Task: pick out, from 15 crystals that contain arsenic, one with a density of 4.399 g/cm³ (within 0.100 g/cm³). The density comes from PBE runs in the unnamed plane-wave code, one crystal per run. The mean atomic mass of each candidate is known in advance. Here it is.

```
candidate,mean atomic mass (u)
TaAsP4O10 (Pc),33.73
Rb2Li2AsBr (R3m),56.61
ZrCoAs (P4_2/mmc),75.03
ZnSiAs2 (R3m),60.83
K2GeAs2 (Ibam),60.13
Ga3InSb3As (Amm2),95.52
Al6Sb3AsP2 (Cm),55.34
GaSbAs2 (P-4m2),85.33
GaInAsN (Cm),68.37
Al2Ga3AsP4 (R3m),46.20
AlGa3SbAsP2 (Pm),61.85
In2AsN (R3m),79.64
Ga7As6P (R3m),69.18
AlIn7As2P6 (C2),72.90
CaZnAsI (R3m),76.82
```

Earlier work on crystals that contain arsenic helps here. In those crystals, the density mostly rises as the mean atomic mass rises. So we pick candidates accordingly.

First up is Rb2Li2AsBr, with a result of 2.425 g/cm³.

Too low. The next candidate should have a higher mean atomic mass. We take In2AsN (79.64 u), which gives 5.941 g/cm³.

Drawing a straight line through the last two results suggests a mean atomic mass of about 69.54 u. Next is Ga7As6P, which comes nearest with 69.18 u. It returns 4.934 g/cm³.

A straight line through the last two results puts the target at a mean atomic mass of about 63.62 u. Of the candidates left, AlGa3SbAsP2 comes nearest, at 61.85 u, and it gave 4.345 g/cm³.

That matches 4.399 g/cm³. The search ends after four runs.